Finding the biaxial strain in the (0001) plane that gives GaInS2 (P6_3mc) the wanted minimum direct gap

For GaInS2 (P6_3mc), I'm looking for the biaxial strain in the (0001) plane that gives a minimum direct gap of 1.9 eV ± 0.1 eV, using r2SCAN+D3(BJ) in VASP. The settings we could run are -1.5, 0, +1.5 and +3 %. Nothing in between was computed.

First run at +3 %: 0.9 eV. The value from the first run is too low, and that run used the end setting of the range. So the only settings worth trying are on the opposite side. With 0 % the result is 1.5 eV.

The last two runs, joined by a straight line, hit the target at roughly -2.0 %. -1.5 % is the nearest setting I can use, and it gives 1.9 eV. This one is inside the tolerance, and the search ends with three runs.